Goal: among 13 crystals of space group P3m1 that contain rhodium, find one whose maximum zone-centre phonon frequency without LO shift is 233.9 cm⁻¹, allowing 4.0 cm⁻¹ either way. We run MACE-MPA-0 in MACE 0.3.16 for one candidate at a time. The table below lists the mean nearest-neighbour distance for each candidate, as found in earlier calculations.

| candidate | mean nearest-neighbour distance (Å) |
|---|---|
| AlCuRh | 2.517 |
| Al3NiRhIr | 2.552 |
| Co3Rh2Ru | 2.528 |
| AlNiRh | 2.474 |
| Co2PtRh | 2.566 |
| AlRhRu | 2.579 |
| Co8RhRu | 2.496 |
| FeNi2Rh | 2.545 |
| NiRhRu2 | 2.597 |
| CoRhRu | 2.583 |
| Al3CoRh | 2.479 |
| Pt5Rh2Ru7 | 2.653 |
| Cu2PtRh | 2.622 |

The choice is guided by a trend seen in earlier results for crystals of space group P3m1 that contain rhodium: the ones with a larger mean nearest-neighbour distance mostly have a lower maximum zone-centre phonon frequency without LO shift.

Starting with Al3NiRhIr, we get 316.3 cm⁻¹. The result is above the target, so we move to a larger mean nearest-neighbour distance and try Cu2PtRh, at 2.622 Å. It gives 233.4 cm⁻¹. So this crystal matches within the tolerance, and the search stops here.